## Selecting from crystals that contain selenium a crystal with a required density

The target is a density of 3.624 g/cm³, within 0.200 g/cm³, among 15 crystals that contain selenium. Calculations with PET-OMat-S+D3(BJ) in UPET were done for one candidate at a time.

The mean atomic mass was already available for all the candidates and is listed below.

| candidate | mean atomic mass (u) |
|---|---|
| Zn7Se3S4 (R3m) | 59 |
| HgPbSe2 (P3m1) | 141 |
| Ga4Se3S (Cm) | 68 |
| Bi2SeSCl2 (Pmc2_1) | 100 |
| Mg5PbSe4S2 (Cm) | 59 |
| W2SeS3 (P2/m) | 90 |
| In4Se3S (Cm) | 91 |
| Zr3TiSe8 (Pmm2) | 79 |
| Hg3TeSeS (P3m1) | 140 |
| AlAgTeSe (I2_12_12_1) | 85 |
| BiSbTeSeS (Cm) | 114 |
| MgZn3Hg2Se6 (P31m) | 91 |
| Al4TeSe2S (P3) | 53 |
| Al3GaTe2Se2 (P3m1) | 70 |
| AsSe (P-3m1) | 77 |

For crystals that contain selenium, earlier results suggest that a higher mean atomic mass usually goes with a higher density. This trend helped to decide which candidate to try next.

1. For the first candidate, AlAgTeSe, the density is 5.237 g/cm³.
2. The value is above the target, so the next candidate has a lower mean atomic mass. This is Al4TeSe2S (53 u), which gives 3.504 g/cm³.

Al4TeSe2S meets the target with 3.504 g/cm³, so the search ended after two runs.